## Identifying a crystal with a chosen formation energy among crystals of space group R-3c

Using r2SCAN+D3(BJ)-ATM in the unnamed code, we calculate the formation energy of 9 crystals of space group R-3c in sequence until one reaches −3.915 eV/atom within 0.100 eV/atom. Below, each candidate is given with its mean nearest-neighbour distance from prior calculations.

| candidate | mean nearest-neighbour distance (Å) |
|---|---|
| TeO3 | 1.9152 |
| TaAgO3 | 2.0753 |
| Ga2O3 | 1.9220 |
| LaGaO3 | 2.0615 |
| SeO3 | 1.8079 |
| YAlO3 | 1.9551 |
| Y2O3 | 2.2317 |
| LuGaO3 | 1.9960 |
| Al2O3 | 1.8523 |

For crystals of space group R-3c, a lower formation energy has mostly been found together with a larger mean nearest-neighbour distance, and the selection relies on this. The first candidate is TeO3, with a formation energy of −0.983 eV/atom. Too high: the next candidate needs a larger mean nearest-neighbour distance. TaAgO3, at 2.0753 Å, yields −2.242 eV/atom. The value is too high. Next comes Y2O3, with a larger mean nearest-neighbour distance of 2.2317 Å, giving −3.875 eV/atom. The target is reached by Y2O3 at −3.875 eV/atom, after three runs.